Calculations with vdW-DF-cx in SIESTA 5.4.2 were used to find the biaxial strain in the (0001) plane that brings the volume per atom of SnS2 (CdI2 type) to 22.91 Å³ within 0.02 Å³. Calculations are available only at -1, -0.5, 0, +0.5 and +1 %.

The initial calculation at 0 % yields 22.70 Å³. The result is too low. The side of the next step is fixed by the fact that stretching a crystal usually gives it more volume, and the run at +1 % gave 22.91 Å³. With this result inside the tolerance, the search is complete. It required two runs.